The goal is a crystal with a band gap of 3.5 eV. A deviation of up to 0.1 eV is accepted. There are 12 crystals of space group Cm to choose from. We calculate them one by one with PBEsol in GPAW. These calculations start from structures relaxed beforehand with PBE.

The table below gives the known mean atomic mass of each candidate.

| candidate | mean atomic mass (u) |
|---|---|
| Si7GeSn2 | 50.7 |
| Fe3NiB4 | 33.7 |
| Sc3GaO6 | 30.1 |
| Si11Pb | 43.0 |
| Zr4Ti2NbMoSi8 | 54.6 |
| Mg2Cd3Te4Se | 97.5 |
| MgMnS2 | 35.8 |
| ZnHg2Se2S | 109.4 |
| CdHg3Te2SeS | 135.1 |
| Ga3InN4 | 47.5 |
| HfGe2SnO8 | 47.5 |
| AlGa3O6 | 33.2 |

Among crystals of space group Cm, earlier results link a higher mean atomic mass to a smaller band gap in most cases. This guides the search.

Mg2Cd3Te4Se is calculated first. It gives 1.0 eV. The value falls short of the target. A lower mean atomic mass is called for. Sc3GaO6 has 30.1 u and gives 3.6 eV. This is the crystal that was looked for. The search took two runs.